Search for a specified maximum zone-centre phonon frequency without LO shift among crystals that contain cerium

Which of 11 crystals that contain cerium has a maximum zone-centre phonon frequency without LO shift of 397 cm⁻¹, to within 10 cm⁻¹? To answer this, the maximum zone-centre phonon frequency without LO shift is calculated for individual candidates in turn, using PBEsol in GPAW. Values of the volume per atom from earlier calculations are available for all candidates and are tabulated below.

| candidate | volume per atom (Å³) |
|---|---|
| CeO2 (fluorite) | 13.2 |
| CeTe (rock salt) | 30.2 |
| CeB6 (Pm-3m) | 9.8 |
| CeRu2Si2 (I4/mmm) | 16.6 |
| CeCo2Si2 (I4/mmm) | 14.7 |
| CeMg (CsCl type) | 26.5 |
| CeO (rock salt) | 14.9 |
| CePt (CsCl type) | 21.6 |
| CeS (rock salt) | 22.0 |
| CeN (rock salt) | 15.5 |
| LaCeO3 (P3m1) | 15.5 |

Among crystals that contain cerium, a larger volume per atom has in earlier results mostly gone with a lower maximum zone-centre phonon frequency without LO shift. The choice of candidates is guided accordingly. For CeO, the first candidate, the calculated maximum zone-centre phonon frequency without LO shift is 377 cm⁻¹. With the result too low, a candidate with a smaller volume per atom is selected, namely CeCo2Si2 at 14.7 Å³. It yields 391 cm⁻¹. This crystal matches the target of 397 cm⁻¹ within the tolerance. The search ends after two runs.